Goal: find the strain along [001] under uniaxial stress at which the mean nearest-neighbour distance of Al2GaInSb4 (Pm) reaches 2.675 Å, within 0.001 Å. Calculations with PET-OMAD-S in UPET. Runs are possible only at -1.5, -1, -0.5 and 0 %.

The starting run, at -1 %, yields 2.669 Å.

As stretching a crystal usually moves its atoms apart, a value that is too low calls for a step toward 0 %. That run gives 2.675 Å. This is within tolerance of the target, so the search ends.